The question was which of 12 sheets that contain rhenium came to a work function of 6.654 eV, within 0.070 eV. Candidates were calculated one after the other with PBE in VASP. Known from previous calculations, the mean nearest-neighbour distance of the candidates was as follows.

```
candidate,mean nearest-neighbour distance (Å)
Ta4ReS10,2.4477
TiReS4,2.3937
ReSnS4,2.4355
ReTeSe,2.5911
V2ReMoS8,2.3613
CrReO6,1.7665
ReWSn2S8,2.4413
ReWMo2Se8,2.5279
Re2WS6,2.3852
ReMoSe2S2,2.4378
ReWMoS6,2.4060
ReTe2,2.7048
```

Guide for the choice: in earlier results for sheets that contain rhenium, those with a larger mean nearest-neighbour distance mostly had a smaller work function.

The first crystal calculated was ReWMo2Se8, with a result of 4.019 eV.

To bring the value up toward the target, a smaller mean nearest-neighbour distance was tried: V2ReMoS8, at 2.3613 Å, which gave 5.757 eV.

Result too low. Moved to a smaller mean nearest-neighbour distance with CrReO6 (1.7665 Å): 6.612 eV.

The value fell within the tolerance, so the search ended with this crystal.